### The mean nearest-neighbour distance of ZnS (P3m1) as a function of biaxial strain in the (0001) plane

We searched for the biaxial strain in the (0001) plane that brought the mean nearest-neighbour distance of ZnS (P3m1) to 2.3421 Å, to within 0.0020 Å, using MACE-MPA-0 calculations in MACE. Only a fixed set of settings was available for the simulations: -3.6, -2.4, -1.2 and 0 %.

A first calculation at 0 % yielded 2.3590 Å. The value so far was too high. Since stretching a crystal usually moves its atoms apart, the next run used -1.2 %, which gave 2.3433 Å. The value was within the tolerance of the target, which ended the search after two runs.